Finding the share of In replaced by Ga that gives InN (zinc blende) a chosen lattice parameter a

Here the task is to find the share of In replaced by Ga that brings the lattice parameter a of InN (zinc blende) to 4.87 Å, with a tolerance of 0.02 Å. The runs are done with PBEsol in VASP 6.6.1. Keep in mind that the only settings I am able to compute are 0, 25, 50, 75 and 100 %.

At 50 % I obtain 4.74 Å. So far the result is too low, but one point alone does not show the direction. At 25 % I obtain 4.86 Å. The result lies within the tolerance of the target, so I am done after two runs.